I want to find the biaxial strain in the (100) plane at which the density of states near the Fermi level of KLaRu2O6 (P4/mmm) reaches 0.58 states/eV per atom, within 0.01 states/eV per atom, using PBEsol calculations in VASP. Runs are possible at -3, -2, -1 and 0 % and at no other setting.

Run 1 at 0 %: 0.68 states/eV per atom. My starting point was already at the end of the range, and the result there was too high. That leaves only one direction to go, so the next run was -1 %, which gave 0.63 states/eV per atom. By a straight line through the last two results, the target lies at about -2.0 %. I ran the nearest setting, -2 %, and got 0.58 states/eV per atom. This one is within tolerance: 0.58 states/eV per atom at -2 %, after three runs.